A crystal of required maximum instantaneous d-shell moment, sought among crystals of space group P4mm

Which of 11 crystals of space group P4mm has a maximum instantaneous d-shell moment of 1.40 μB, within 0.01 μB? The maximum instantaneous d-shell moment is calculated for one candidate at a time with PBEsol+DMFT in w2dynamics 1.1.5 on the bands of Quantum ESPRESSO 7.5. The crystal structures had previously been relaxed with PBEsol. The calculations assume a paramagnet at 600 K. The following table gives, for each candidate, the maximum lasting d-shell moment as found in earlier calculations.

\begin{tabular}{lr}
\hline
candidate & max. lasting moment of a d shell (μB) \\
\hline
HfTiCu3 & 0.355 \\
AlCoCuRu & 0.506 \\
BaTiSe3 & 0.010 \\
AlGaCo2Cu2Ru2 & 0.584 \\
TaAlCoPt & 0.246 \\
HfTiRu3 & 0.185 \\
TaAlCoIr & 0.174 \\
TaAlCoRu & 0.261 \\
BaTiS3 & 0.000 \\
HfTiAg3 & 0.558 \\
GaCoCuRu & 0.607 \\
\hline
\end{tabular}

Within crystals of space group P4mm, earlier work shows that a larger maximum instantaneous d-shell moment is mostly found together with a larger maximum lasting d-shell moment, and candidates are chosen accordingly. For TaAlCoRu, the first candidate, the maximum instantaneous d-shell moment comes out at 1.45 μB. The result exceeds the target. The next candidate is therefore TaAlCoIr, whose maximum lasting d-shell moment is smaller at 0.174 μB, and it yields 1.40 μB. With the target of 1.40 μB met within the tolerance, the search ends here, after two runs, with this crystal.